I want to find the biaxial strain in the (001) plane at which the strain normal to the plane of TaNbO5 (Pm) reaches 0.58 %, within 0.10 %, using PBEsol calculations in VASP 6.6.1. For this, I am restricted to runs at -1.5, -0.75, +0.75 and +1.5 %.

I started at -1.5 % and got 1.00 %. The current value is too high, and a crystal that is stretched in a plane usually gets thinner across it. That points me to -0.75 %, which came out at 0.51 %. That matches 0.58 % within tolerance. Done. Exactly 0.58 % would come at about -0.857 %, interpolating between runs.